The question addressed is which of 11 crystals of space group R-3 reaches a density of 7.7 g/cm³, within 0.2 g/cm³. The density is obtained candidate by candidate from PET-OMat-S calculations in UPET. For all candidates, the mean atomic mass is available in advance, as shown below.

```
candidate  mean atomic mass (u)
Li8HfO6                      22
La2VMnO6                     48
YAlO3                        33
Li8TaO6                      22
La3Rh2                      125
LiFePO4                      23
VCrTe3                       97
TiFeBi2O6                    62
CaSnO3                       41
PdPtF6                       52
Mg3FeS8                      32
```

Among crystals of space group R-3, a higher mean atomic mass has in earlier results mostly gone with a higher density, and the selection is guided accordingly.

PdPtF6 is calculated first. Its density is 6.2 g/cm³.

This is too low, so a crystal with a higher mean atomic mass is taken next. The choice is VCrTe3, with a mean atomic mass of 97 u, and it gives 6.5 g/cm³.

The value is below the target. A higher mean atomic mass is therefore sought, and La3Rh2 (125 u) is calculated next, giving 7.7 g/cm³.

The search among the crystals is therefore complete, with this crystal meeting the target of 7.7 g/cm³.